# Selection by mean nearest-neighbour distance within a set of crystals of space group Pm-3m

This search covers 12 crystals of space group Pm-3m. The target is a mean nearest-neighbour distance of 2.3394 Å, within 0.0300 Å. PBEsol calculations in Quantum ESPRESSO are run for one candidate at a time.

The known mean atomic mass of each candidate is given in the following table.

```
candidate,mean atomic mass (u)
ZrIn3N4,61.46
Sr4Se3S,77.43
BaSr3O4,58.02
Sc4SeN3,37.60
Sc4S3N,36.25
MgZn3O4,35.56
Mg3SbN,41.74
Zr3VC4,46.58
Ti3InN4,39.31
Pb3SbN,151.47
KNa3H4,14.01
Sr3BiN,97.17
```

The choice of candidates follows a trend seen in earlier results for crystals of space group Pm-3m. In these, a higher mean atomic mass usually comes with a larger mean nearest-neighbour distance. Candidate one is MgZn3O4. Its calculated mean nearest-neighbour distance is 2.1267 Å. The value is below the target. The next candidate needs a higher mean atomic mass. ZrIn3N4 has 61.46 u and gives 2.3313 Å. This crystal fulfils the target of 2.3394 Å. The search is complete.